Calculations with PBEsol in Quantum ESPRESSO, one candidate at a time, should find which of 11 crystals that contain tin has a linear thermal expansion coefficient at 300 K of 11.6 ×10⁻⁶/K within 0.6 ×10⁻⁶/K.

For each candidate, the Debye temperature is already known from earlier calculations:

| candidate | elastic Debye temperature (K) |
|---|---|
| Si7Sn (P-4m2) | 498 |
| SiSn2 (I4_1/amd) | 277 |
| AuSn (NiAs type) | 170 |
| CdSnF6 (R-3) | 233 |
| Pt3Sn (Cu3Au type) | 261 |
| Pd3Sn (Cu3Au type) | 323 |
| Sn3PbTe4 (Pm-3m) | 216 |
| Sr6SnPbO2 (Fm-3m) | 290 |
| SnO2 (Pa-3) | 559 |
| SnC (zinc blende) | 472 |
| SnPbTe2 (R-3m) | 207 |

The choice follows a trend from earlier results for crystals that contain tin: those with a higher Debye temperature mostly have a smaller linear thermal expansion coefficient at 300 K.

We begin with SnC and obtain 4.0 ×10⁻⁶/K.

This is too low, so the next candidate has a lower Debye temperature: Sr6SnPbO2, with 290 K. It gives 15.7 ×10⁻⁶/K.

A linear estimate gives a Debye temperature of about 354 K. Pd3Sn comes nearest among the remaining candidates, with 323 K, and its result is 12.1 ×10⁻⁶/K.

So the search ends here, with the crystal it looks for.